The task is to find, among 12 crystals of space group R3m, a crystal whose maximum zone-centre phonon frequency without LO shift is 613.7 cm⁻¹ within 20.0 cm⁻¹. Calculations with MACE-MPA-0 in MACE 0.3.16 treat one candidate after another. The candidates and their bulk moduli, as found in earlier calculations, are these:

```
candidate,bulk modulus (GPa)
Mg5Te4Se,39
AlInHgO4,139
HfTi4Al2N7,235
TaVSiC,176
SrCaRh3O8,107
TaNi3CuW,250
La2AgIrSb2,66
Sc3In2N5,122
SrTiO2,80
GaInSb2,45
Mg5Te4S,41
LiFe6SiGe3,119
```

Previous work on crystals of space group R3m shows that their bulk moduli and maximum zone-centre phonon frequencies without LO shift mostly increase together, which guides the selection.

Starting with Mg5Te4Se, we obtain a maximum zone-centre phonon frequency without LO shift of 276.5 cm⁻¹.

The last value is too low. A higher bulk modulus points to AlInHgO4, at 139 GPa, which gives 616.1 cm⁻¹.

This crystal is therefore the one sought, and the search ends after two runs.